# Finding the biaxial strain in the (001) plane at which SrVBi2 (I4/mmm) reaches a wanted density of states near the Fermi level

Here I determine the biaxial strain in the (001) plane at which SrVBi2 (I4/mmm) reaches a density of states near the Fermi level of 0.599 states/eV per atom, within 0.004 states/eV per atom, by calculation with PBEsol in the unnamed code. Runs are only possible at -1.5, -1, -0.5 and 0 %.

My first calculation is at -1.5 %, and the result is 0.658 states/eV per atom. Starting from the extreme setting gave a value that is too high, so I move inward to -1 %. The result is 0.628 states/eV per atom. A straight line through the last two runs reaches the target at about -0.52 %. The nearest available setting is -0.5 %, which gives 0.598 states/eV per atom. This is within the tolerance, so the search ends here after three runs.